## A target minimum direct gap among crystals that contain magnesium

The search covers 13 crystals that contain magnesium and looks for a minimum direct gap of 1.85 eV, allowing 0.10 eV. Candidates are calculated singly with r2SCAN, using the unnamed plane-wave code. As a starting point, the workflow draws on earlier calculations of the volume per atom, listed here for every candidate.

| candidate | structure | volume per atom (Å³) |
|---|---|---|
| Mg4Te3Se | Pm | 31.780 |
| MgAu2SiSe3S | Cm | 23.799 |
| Mg5SeS4 | C2/m | 18.179 |
| MgO | R-3m | 9.370 |
| Mg2Cd2HgTe5 | R3m | 34.709 |
| Mg3Sb2 | P-3m1 | 26.180 |
| MgCd5SeS5 | P31m | 25.482 |
| Ba4MgZr5O15 | Cmmm | 14.599 |
| BaSr2MgSn2O8 | P-3m1 | 15.333 |
| Mg2Zn3SeS4 | R3m | 21.433 |
| Ba2MgTeO6 | Fm-3m | 13.473 |
| Mg2HfGeSe6 | R3 | 23.496 |
| MgGeO3 | Cmcm | 9.095 |

Since, among crystals that contain magnesium, the minimum direct gap has mostly been smaller where the volume per atom is larger, the workflow takes this into account when choosing the next candidate. Starting the search, MgGeO3 is calculated first and gives 3.69 eV. This is too high, so the next candidate should have a larger volume per atom. The choice is Mg2Zn3SeS4, whose volume per atom is 21.433 Å³, and it gives 2.30 eV. Drawing a straight line through the two most recent results places the target near a volume per atom of 25.427 Å³. The nearest remaining crystal is MgCd5SeS5, at 25.482 Å³, which yields 1.84 eV. With this value the crystal meets the requirement, and no further candidates need to be calculated.